Among 11 crystals that contain molybdenum, the aim is one with a formation energy of -0.78 eV/atom, give or take 0.10 eV/atom. The formation energy is calculated with AM05 in SIESTA for one candidate after another.

For every candidate, the mean atomic mass is known in advance, as follows.

```
candidate,structure,mean atomic mass (u)
HfMoSi,Pnma,100.84
Ru5Mo3,R32,99.15
CsLiMoO4,F-43m,42.83
Li2ZrMoO6,R3,29.70
WMo3N4,P6_3mc,65.96
Rb4MoS4,P-43m,62.90
NbWMo2Ge8,Pmmm,87.47
Cs4MoS4,P-43m,83.98
ZrHfTiMoSi8,P2,53.18
W2MoSe9,P-3m1,97.86
Ba2NiMoO6,Fm-3m,52.53
```

Among crystals that contain molybdenum, a higher mean atomic mass has mostly gone together with a higher formation energy in earlier results, and that pattern guides the search. A calculation for Rb4MoS4 opens the search and yields -0.92 eV/atom. Below the target, then. Next in line is WMo3N4, chosen for its higher mean atomic mass of 65.96 u, and it gives -0.69 eV/atom. This crystal fits, and the search ends here.